Tuning the lattice parameter c of TiPbTeO2 (I4mm) by pressure

This entry tracks a search for the pressure that brings the lattice parameter c of TiPbTeO2 (I4mm) to 12.0050 Å, within 0.0600 Å, using r2SCAN calculations in the unnamed code. Bear in mind that we can only look at 0, 5, 10 and 20 GPa, since those are the settings for which runs can be done here.

At 10 GPa, the starting point, the result is 12.5280 Å. The value so far is too high. Since pressure usually shortens the lattice parameters, the next setting to try is 20 GPa, which gives 12.0295 Å. The search is finished: the result lies within the tolerance, reached in two runs.